Of 14 crystals of space group P4/mmm, one was sought with an effective electron mass of 0.36 mₑ, within 0.01 mₑ. The effective electron mass was calculated candidate by candidate, using AM05 in SIESTA. Values of minimum direct gap from earlier calculations, one per candidate:

| candidate | minimum direct gap (eV) |
|---|---|
| SnPb3Te4 | 0.4 |
| RbMg4As2P | 1.4 |
| Ba2ScTaO6 | 1.1 |
| YAlN2 | 0.4 |
| Ca2ZrSnO6 | 3.4 |
| ZrGe2SnO6 | 1.6 |
| Mg3ZnSe4 | 0.9 |
| KBaI2Br | 3.8 |
| BaSr2Hf3O9 | 3.8 |
| Mg2ZrSnO6 | 1.0 |
| MgZnO2 | 2.8 |
| CaSn2PbO6 | 1.0 |
| CsPbIF2 | 2.0 |
| BaSrH4 | 1.0 |

Among crystals of space group P4/mmm, a larger minimum direct gap had mostly gone with a larger effective electron mass in earlier results. The search was steered by this.

The search began with CsPbIF2. Result: 0.23 mₑ.

Below target, so the search went to Ca2ZrSnO6, whose minimum direct gap of 3.4 eV is larger. Result: 0.36 mₑ.

Its result lay within the tolerance, so this was the crystal looked for. The search ended after two runs.